**Finding the biaxial strain in the (001) plane that gives BaTiO3 (P4mm) a chosen strain normal to the plane**

Our task is to find the biaxial strain in the (001) plane for which the strain normal to the plane of BaTiO3 (P4mm) comes to -0.833 %, allowing a deviation of 0.200 %. The calculations are done with PET-OMAD-S in UPET. The calculations can only be run at the following settings: -1.5, -0.75, +0.75 and +1.5 %.

A first run at -1.5 % returns 2.428 %. The result so far is too high. Since a crystal that is stretched in a plane usually gets thinner across it, the next setting should lie on the side that corrects this, so we ran -0.75 %, which gave 1.128 %. A straight line through the last two runs reaches the target at about +0.38 %. The nearest available setting is +0.75 %, which gives -0.942 %. This meets the target within the tolerance, and the search stops here. All together, three runs were made.